### Selecting crystals that contain nitrogen by their density

Among 15 crystals that contain nitrogen, we searched for one with a density of 5.029 g/cm³ to within 0.200 g/cm³. Each candidate was calculated in turn with SCAN as implemented in GPAW 26.7.0.

The table below gives the known mean atomic mass for each candidate.

```
candidate	structure	mean atomic mass (u)
B4AsN3	P3m1	20
GaAl3N4	Pm-3m	26
CaTaNO2	P4/mmm	53
Cu4BN2Cl	P4/mmm	41
TaPbNO2	P4/mmm	87
AlN	rock salt	20
NaLiNb2N4	P2/m	34
InN	zinc blende	64
TiMoN2	P-6m2	43
NaTiCuN2	P-4m2	32
TiN	rock salt	31
NaSbN2	R-3m	43
ZrMoN2	P-6m2	54
ScBN2	P3m1	21
BaTaNO2	P4/mmm	73
```

In earlier results for crystals that contain nitrogen, crystals whose mean atomic mass is higher mostly have a higher density. We rely on this trend when selecting candidates.

1. We started with TaPbNO2, which gave 10.886 g/cm³.
2. To lower the result, the next candidate needed a lower mean atomic mass. TiN, with 31 u, gave 5.413 g/cm³.
3. A linear estimate from the last two results places the target near a mean atomic mass of 27 u. The closest remaining candidate is GaAl3N4 (26 u), which gave 4.992 g/cm³.

It is therefore the crystal that was looked for. The search required three runs.